Target: a density of 4.83 g/cm³ for AlGaSbAs (Pmm2), with a tolerance of 0.01 g/cm³. The setting to vary is the biaxial strain in the (001) plane, and the calculations use r2SCAN in VASP. The settings available for the runs are -2.4, -1.6, -0.8 and 0 %, and no others.

The search opens with a run at 0 %, which gives 4.70 g/cm³. Because stretching a crystal usually lowers its density and the current value is too low, the next setting to try is -1.6 %. This yields 4.78 g/cm³. From the last two runs, a linear estimate points to -2.60 %. Rounding to the nearest available setting, we run at -2.4 % and obtain 4.83 g/cm³. The result matches the target within the tolerance, so we stop here.